Calculations with rev-vdW-DF2 in Quantum ESPRESSO were run one candidate at a time to find which of 9 crystals of space group Pmm2 had a density of 5.958 g/cm³, within 0.200 g/cm³.

The table below gives the mean atomic mass of every candidate, which was known beforehand.

| candidate | mean atomic mass (u) |
|---|---|
| Si3GeC4 | 25.62 |
| NbW2MoSe8 | 99.03 |
| AlB3As2N2 | 29.66 |
| B5Sb3N8 | 33.21 |
| VMo3Te6S2 | 97.38 |
| InB3As2N2 | 40.64 |
| TaNbWMoSe8 | 98.78 |
| TaSiC2 | 58.26 |
| GaB3As2N2 | 35.00 |

Among crystals of space group Pmm2, earlier results indicated that the density was mostly higher where the mean atomic mass was higher. The search was guided by this. The calculation for the first candidate, B5Sb3N8, gave 4.127 g/cm³. The result was below the target, and we moved to a higher mean atomic mass with TaSiC2 (58.26 u), which gave 8.342 g/cm³. A straight line through the last two results put the target at a mean atomic mass of about 44.09 u. Of the candidates left, InB3As2N2 came nearest, at 40.64 u, and it gave 4.618 g/cm³. The search was closed after three runs without a result. Judging by the computed values and the rule used to choose candidates, the wanted mean atomic mass lay between 40.64 u and 58.26 u. None of the untried candidates had a mean atomic mass in that interval. InB3As2N2's value of 4.618 g/cm³ was the closest one reached.